The task is to find a crystal with a band gap of 1.450 eV, within 0.200 eV. There are 13 crystals of space group C2 to choose from. We calculate them one by one with PBEsol in Quantum ESPRESSO 7.5. For each candidate, earlier calculations provide the mean nearest-neighbour distance. The following table collects them.

| candidate | mean nearest-neighbour distance (Å) |
|---|---|
| Zr2HfTiS2O6 | 2.0192 |
| Mg3Zn2HgO6 | 1.9935 |
| Li6HS2Br | 2.1468 |
| Ga3AsP2O12 | 1.6384 |
| CaCu2GeSe2S2 | 2.3364 |
| In2Au2S3O3 | 2.0845 |
| K2Hg3Si2S8 | 2.3260 |
| AlB2BiO6 | 1.4797 |
| Ti4Si7Ge | 2.5237 |
| ZrHf2TiNb2N6 | 2.1742 |
| ZrTi3Si4Ge4 | 2.5734 |
| TiSi2O6 | 1.6422 |
| RhRu | 2.6340 |

The mean nearest-neighbour distance helps us here. In earlier results for crystals of space group C2, crystals with a larger mean nearest-neighbour distance mostly had a smaller band gap.

The first candidate is RhRu. Its band gap comes out as 0.000 eV.

The result is too low. A crystal with a smaller mean nearest-neighbour distance should help. We choose CaCu2GeSe2S2, at 2.3364 Å, and get 0.907 eV.

Linear estimate puts the mean nearest-neighbour distance at about 2.1582 Å, so Li6HS2Br (2.1468 Å) is next. It gives 3.046 eV.

The straight line through the last two results reaches the target at a mean nearest-neighbour distance of about 2.2883 Å, and K2Hg3Si2S8 (2.3260 Å) is closest among those left. It gives 1.569 eV.

So this is the crystal we were looking for.